We have been determining, by calculation with PBEsol in VASP 6.6.1, which biaxial strain in the (001) plane gives Ba2HfTiO6 (P4mm) a mean nearest-neighbour distance of 2.1048 Å to within 0.0030 Å. The set of settings we were able to run comprises -3.6, -2.4, -1.2 and 0 % and nothing else.

The first run, at 0 %, gave 2.1378 Å.
Since stretching a crystal usually moves its atoms apart, and the value found so far was too high, the search shifted to -2.4 %, where the result was 2.1064 Å.
This lies within the tolerance, so the search ended here after two runs.